# Which of the crystals that contain lithium has the wanted minimum direct gap

The task is to find, among 14 crystals that contain lithium, a crystal with a minimum direct gap of 3.341 eV, give or take 0.200 eV. We compute the candidates one by one with LDA in Quantum ESPRESSO. Earlier calculations give the volume per atom of each candidate. They are listed below.

```json
[
  {"candidate": "LiMgAs", "structure": "half-Heusler", "volume per atom (Å³)": 18.7},
  {"candidate": "LiF", "structure": "rock salt", "volume per atom (Å³)": 7.4},
  {"candidate": "LiAsO3", "structure": "R-3", "volume per atom (Å³)": 9.3},
  {"candidate": "Li2O", "structure": "Pn-3m", "volume per atom (Å³)": 11.3},
  {"candidate": "LiICl2", "structure": "R-3m", "volume per atom (Å³)": 28.7},
  {"candidate": "Li5InTeN2", "structure": "P4/mmm", "volume per atom (Å³)": 15.6},
  {"candidate": "KLiPb2Cl6", "structure": "P4/mmm", "volume per atom (Å³)": 33.2},
  {"candidate": "LiHO", "structure": "P4/nmm", "volume per atom (Å³)": 8.0},
  {"candidate": "Na3LiS4", "structure": "P-3m1", "volume per atom (Å³)": 19.2},
  {"candidate": "Li2O", "structure": "antifluorite", "volume per atom (Å³)": 7.6},
  {"candidate": "LiBeAs", "structure": "P4/nmm", "volume per atom (Å³)": 13.7},
  {"candidate": "LiInO2", "structure": "P6_3/mmc", "volume per atom (Å³)": 13.0},
  {"candidate": "Li2HfMoO6", "structure": "R-3", "volume per atom (Å³)": 10.2},
  {"candidate": "LiBS2", "structure": "P3m1", "volume per atom (Å³)": 14.3}
]
```

Earlier results for crystals that contain lithium show that a larger volume per atom mostly goes with a smaller minimum direct gap. This guides the choice.

The search begins with LiAsO3. The result is 3.898 eV. The value is above the target. We move to a larger volume per atom and try Li2O (Pn-3m) (11.3 Å³), which gives 3.358 eV. Li2O (Pn-3m) meets the target with 3.358 eV. The search took two runs.